The task is to find, among 10 films that contain magnesium, a crystal whose electron affinity is 4.35 eV, with a tolerance of 0.10 eV. Each candidate is calculated in turn using PBE in ABINIT.

Earlier calculations give the band gap for every candidate, as set out in the following table.

| candidate | crystal structure | film | band gap (eV) |
|---|---|---|---|
| CaMgF4(010) | Cmmm | 10.7 Å | 5.624 |
| Mg2AsI(11-20) | R3m | 11.2 Å | 1.238 |
| MgTe(10-10) | wurtzite | 12.0 Å | 2.428 |
| MgS(001) | – | 10 Å, Mg at the surface | 2.909 |
| MgAlGaO4(11-20) | R3m | 7.9 Å | 2.357 |
| MgZnF4(100) | P-42_1m | 7.1 Å | 4.575 |
| CaMgS2(001) | – | 10 Å, Ca at the surface | 2.605 |
| MgZnS2(001) | – | 10 Å, Zn at the surface | 0.386 |
| MgO(001) | rock salt | 4.2 Å | 3.313 |
| MgCdS2(001) | – | 10 Å, Cd at the surface | 0.354 |

Since earlier results for films that contain magnesium show the electron affinity mostly to be smaller when the band gap is larger, the candidates are chosen with this in mind. The search begins with Mg2AsI(11-20), for which the calculation gives 3.70 eV. Since the value falls short of the target, the next candidate should have a smaller band gap. This is MgCdS2(001), at 0.354 eV, which yields 4.44 eV. That matches the target, 4.35 eV, and the search ends here.